# Tuning the lattice parameter a of YTaCl8 (P2) by share of Cl replaced by Br

Question: at which share of Cl replaced by Br does the lattice parameter a of YTaCl8 (P2) reach 6.343 Å, within 0.020 Å? Calculations with PBE+D3(BJ) in VASP 6.6.1 answer it. The set of possible settings is fixed. It consists of 0, 25, 62.5, 87.5 and 100 %.

Start at 0 %. Result: 6.233 Å.

A value that is too low at an end setting leaves one direction open. The search takes that direction. 25 % gives 6.356 Å.

The result is close enough to the target 6.343 Å. No further run is needed.

The runs, interpolated, place exactly 6.343 Å near 22.4 %.